# Looking through germanium-doped crystals for a crystal of the right change in volume per atom

Among 12 germanium-doped crystals, the goal is a change in volume per atom of 5.4 %, within 0.1 %. Candidates are calculated individually with rVV10 using the unnamed code.

For each candidate we already have the distance to the site's neighbours from earlier calculations:

| candidate | crystal structure | defect | mean distance to neighbours (Å) |
|---|---|---|---|
| WS2 | P6_3/mmc | Ge-doped, cell of 24 atoms | 2.775 |
| Bi3Se4 | R-3m | Ge-doped, cell of 28 atoms | 2.998 |
| AlGa7Se5S3 | P3m1 | Ge-doped, cell of 48 atoms | 2.534 |
| In3Te4 | R-3m | Ge-doped, cell of 28 atoms | 3.045 |
| Sb2TeSe2 | R3m | Ge-doped, cell of 35 atoms | 2.921 |
| HgSe | P3_221 | Ge-doped, cell of 24 atoms | 2.735 |
| HgCN2 | P2_1/c | Ge-doped, cell of 32 atoms | 1.977 |
| PtSe2 | CdI2 type | Ge-doped, cell of 27 atoms | 2.622 |
| Bi4Sb2Te8S | C2/m | Ge-doped, cell of 30 atoms | 3.087 |
| InBi3Se6 | Cm | Ge-doped, cell of 30 atoms | 2.917 |
| Bi3SbTe6 | R3m | Ge-doped, cell of 40 atoms | 3.125 |
| Bi4Sb2Te9 | C2/m | Ge-doped, cell of 30 atoms | 3.110 |

Earlier results show that, for germanium-doped crystals, those with a larger distance to the site's neighbours mostly have a smaller change in volume per atom. The choice of candidates follows this.

Starting with Ge-doped Bi3SbTe6, the calculated change in volume per atom is -1.3 %. This is too low. Going to a smaller distance to the site's neighbours leads to Ge-doped HgCN2, at 1.977 Å, which gives 5.4 %. This crystal matches the target within tolerance, which ends the search.